We search 11 crystals that contain scandium for one with a density of 5.69 g/cm³, within 0.05 g/cm³. Each candidate is calculated separately with PET-OMat-S in UPET 0.3.1. The table lists the known mean atomic mass of every candidate.

| candidate | structure | mean atomic mass (u) |
|---|---|---|
| Y2Sc5GaN8 | C222 | 37 |
| Mg3ScAg4 | Im-3m | 69 |
| Li2Sc | I4/mmm | 20 |
| La2LuScO6 | Pm | 59 |
| LaScGaN3 | P3m1 | 49 |
| Y2Sc3InN6 | Cm | 43 |
| Sc2InN3 | Immm | 41 |
| Sc5AlInN7 | Cm | 33 |
| ScPdC2 | P4/nmm | 44 |
| Sc3PbB | Pm-3m | 71 |
| Sc3GaN4 | C2/c | 33 |

Earlier results show a trend for crystals that contain scandium. A higher mean atomic mass usually comes with a higher density. We choose candidates with this in mind.

We calculate La2LuScO6 first and get 5.92 g/cm³. This is too high, so we pick a crystal with a lower mean atomic mass: LaScGaN3, at 49 u. It gives 6.26 g/cm³. The result for LaScGaN3 moved away from the target, against the rule of thumb. So the mean atomic mass is not all that counts. We continue. Since the result is too high, the next candidate has a lower mean atomic mass: Sc2InN3, at 41 u, giving 5.68 g/cm³. The result meets the target of 5.69 g/cm³, so this is our crystal.